# A target volume per atom among crystals of space group Pm

This search looks for a crystal with a volume per atom of 31.20 Å³, within 0.80 Å³, among 9 crystals of space group Pm. The volume per atom is calculated with PET-MAD-S 1.6 in UPET, one candidate at a time. The search uses the known mean atomic mass of each candidate, given below.

```
candidate    mean atomic mass (u)
LiAg5Sn2                    97.96
LiAg5Ge2                    86.44
Ta2W2Si5Ge3                 90.66
Al4PN3                      22.62
Ba7CaPb16                  179.86
BaCa7Pb16                  155.54
TiVW2C2                     81.75
LiAg5Pb2                   120.09
Ni3PtSi4                    60.44
```

The choice of candidates is guided by earlier results for crystals of space group Pm. In these, the volume per atom is mostly larger when the mean atomic mass is higher.

Ni3PtSi4 is calculated first. It gives 12.75 Å³. The target is higher than this result. The next choice is BaCa7Pb16, whose mean atomic mass is higher, at 155.54 u. It gives 31.67 Å³. Its result matches the target of 31.20 Å³ within the tolerance. This crystal is the one sought.